### Matching the volume per atom of AlBN2 (P3m1) to a target value through the biaxial strain in the (0001) plane

For AlBN2 (P3m1), the biaxial strain in the (0001) plane giving a volume per atom of 8.106 Å³ (within 0.040 Å³) is determined by a series of PBEsol runs in Quantum ESPRESSO 7.5. Calculations are available for -4.5, -3, -1.5 and 0 % only.

The search is started at 0 %, which gives 8.218 Å³. It is known that stretching a crystal usually gives it more volume. As the current value is too high, -3 % is run next and gives 7.812 Å³.

A linear estimate from the last two runs places the target at about -0.8 %, so the nearest available setting, -1.5 %, is used. It gives 8.015 Å³. No available setting gives a value within the tolerance. The target of 8.106 Å³ lies between the results for -1.5 % and 0 %, which are neighbours. Of these, -1.5 % is closer, at 8.015 Å³, and a linear estimate places the target at about -0.8 %.